## Finding the biaxial strain in the (0001) plane that gives TiB2 (P6/mmm) a target minimum optical phonon frequency

For TiB2 (P6/mmm), find the biaxial strain in the (0001) plane that gives a minimum optical phonon frequency of 502 cm⁻¹, to within 1 cm⁻¹. You compute each setting with PET-OMat-S in UPET. You can run the calculation only at -1, 0, +1 and +2 %.

The first run, at +2 %, gives 485 cm⁻¹.

The first value is too low, and the setting behind it already lies at the edge of the range. The remaining candidates all lie on one side, and 0 % comes next. It yields 501 cm⁻¹.

The value is within the tolerance, and the search ends after two runs.